**Finding the biaxial strain in the (0001) plane that gives NbMoN2 (P-3m1) a target Fermi velocity**

The task is to find the biaxial strain in the (0001) plane at which NbMoN2 (P-3m1) has a Fermi velocity of 6.34 ×10⁵ m/s, within 0.03 ×10⁵ m/s. Calculations with AM05 in SIESTA provide the answer. You can run the calculation only at -2, -1, 0, +1 and +2 %.

Run one uses 0 % and returns 6.17 ×10⁵ m/s. Too low, and with only one point you cannot tell the direction. The next run, at −2 %, gives 6.36 ×10⁵ m/s. This lies within the tolerance, so the search stops.